### Finding the pressure at which Cd2Bi (P6_3/mmc) reaches the wanted volume per atom

My goal was a volume per atom of 26.2 Å³ for Cd2Bi (P6_3/mmc), within 0.1 Å³, by adjusting the pressure. I did the calculations in SevenNet at the SevenNet-0 level. Any run I do has to be at one of 0, 1.5, 3 and 6 GPa, as no other settings are possible.

My first run, at 0 GPa, gave 27.2 Å³.

The last result was too high, and since pressure lowers the volume per atom, 1.5 GPa was the sensible next setting. That run gave 26.2 Å³. That falls within the tolerance, so I did not need further runs. It took two runs in all.